Identification of a crystal with a target band gap among crystals of space group P6_3/mmc

Calculations with HSE06@PBE in GPAW are used to search 8 crystals of space group P6_3/mmc for one with a band gap of 1.52 eV, within 0.07 eV. Only one candidate is calculated at a time. The crystal structures had been relaxed with r2SCAN+rVV10 before these calculations were made.

The following table gives the known mean atomic mass of every candidate.

| candidate | mean atomic mass (u) |
|---|---|
| BN | 12.41 |
| MoSe2 | 84.63 |
| AlN | 20.49 |
| GaN | 41.87 |
| MoTe2 | 117.05 |
| WSe2 | 113.93 |
| WS2 | 82.65 |
| WO2 | 71.95 |

Earlier results for crystals of space group P6_3/mmc show a tendency for a higher mean atomic mass to go with a smaller band gap, and this tendency guides the search. AlN is calculated first. The result is 3.01 eV. Since the result exceeds the target, the next candidate should have a higher mean atomic mass. WO2 is chosen (71.95 u), and 1.83 eV is obtained. Drawing a straight line through the two most recent results places the target near a mean atomic mass of 85.47 u. The candidate closest to this is MoSe2 (84.63 u), which yields 1.31 eV. A straight-line estimate gives a mean atomic mass of approximately 79.51 u for the target. Of the candidates left, WS2 lies nearest, at 82.65 u, and a value of 1.50 eV is found. The crystal sought has thus been found, after four runs.